The aim is to identify the strain along [001] under uniaxial stress for which the volume per atom of CuAgO (Cmme) equals 14.729 Å³ to within 0.007 Å³. This is addressed by calculations with VASP at the PBEsol level. Only the settings -1, 0, +1 and +2 % could be sampled in the runs.

The first calculation, at 0 %, gives 14.636 Å³. The last value was found to be too low. This points to the side of +1 %, because stretching a crystal usually gives it more volume, and a value of 14.681 Å³ was obtained with that setting. A linear estimate from the last two runs places the target at about +2.1 %. The calculation is therefore performed at +2 %, the closest available setting, and yields 14.726 Å³. Since the deviation from 14.729 Å³ is within the tolerance, this setting was accepted and the search was terminated after three runs.